### Setting the mean nearest-neighbour distance of Bi2Te2S (R-3m) by varying the shear strain between [11-20] and [0001]

The mean nearest-neighbour distance of Bi2Te2S (R-3m) depends on the shear strain between [11-20] and [0001]. Runs with rVV10 in the unnamed plane-wave code are used to find where it comes to 3.0599 Å, within 0.0008 Å. Runs can only be done at 0, +1.2, +2.4 and +3.6 %. Nothing in between is available.

At 0 %, the first calculation yields 3.0699 Å. With the first run at an extreme setting giving too high a value, there was only one way to go, and +1.2 % was run next, giving 3.0648 Å.

A straight line through the two latest runs crosses the target at about +2.4 %. The run at +2.4 %, nearest to this, gives 3.0595 Å. This lies within the tolerance, and the search ends.